**How to search crystals of space group Cmcm for a target linear thermal expansion coefficient at 300 K**

Among 10 crystals of space group Cmcm, we look for one whose linear thermal expansion coefficient at 300 K comes to 11.81 ×10⁻⁶/K, allowing 0.30 ×10⁻⁶/K either way. We calculate the linear thermal expansion coefficient at 300 K with PBEsol in Quantum ESPRESSO 7.5, one crystal at a time. Earlier calculations give us the formation energy of every candidate. These values are collected in the following table.

```json
[
  {"candidate": "VAlO4", "formation energy (eV/atom)": -2.67},
  {"candidate": "VGaO4", "formation energy (eV/atom)": -2.19},
  {"candidate": "BaSi", "formation energy (eV/atom)": -0.49},
  {"candidate": "TiAl2", "formation energy (eV/atom)": -0.36},
  {"candidate": "CaSi", "formation energy (eV/atom)": -0.59},
  {"candidate": "VInO4", "formation energy (eV/atom)": -2.12},
  {"candidate": "Mg2Cd", "formation energy (eV/atom)": -0.09},
  {"candidate": "YGe", "formation energy (eV/atom)": -0.98},
  {"candidate": "SrCaZnN2", "formation energy (eV/atom)": -0.72},
  {"candidate": "TiSi2", "formation energy (eV/atom)": -0.68}
]
```

Earlier calculations on crystals of space group Cmcm show a trend that guides our choice: crystals of this kind with a higher formation energy mostly have a larger linear thermal expansion coefficient at 300 K. To begin, we calculate YGe and obtain a linear thermal expansion coefficient at 300 K of 10.86 ×10⁻⁶/K. Since the value is too low, a crystal with a higher formation energy is chosen next. This is SrCaZnN2, with −0.72 eV/atom, and it gives 11.74 ×10⁻⁶/K. We can stop here: this crystal meets the target of 11.81 ×10⁻⁶/K.